The runs below search for the biaxial strain in the (001) plane that gives Si3Ge2SnN8 (C2) an in-plane stress of 3.5 GPa, allowing 0.8 GPa either way. They were done with SevenNet-l3i5 in SevenNet 0.13.0. The data set contains runs for -2, -1, +1 and +2 %, and for no other settings.

The search starts at -2 %, where the result is -8.4 GPa. At this point the value is too low. The search continues on the side given by the fact that more stretching needs more tensile stress, which leads to +1 % and a result of 3.9 GPa. This is within the tolerance, and the search ends after two runs. Interpolated between the runs, the point where the value is exactly 3.5 GPa lies at about +0.90 %.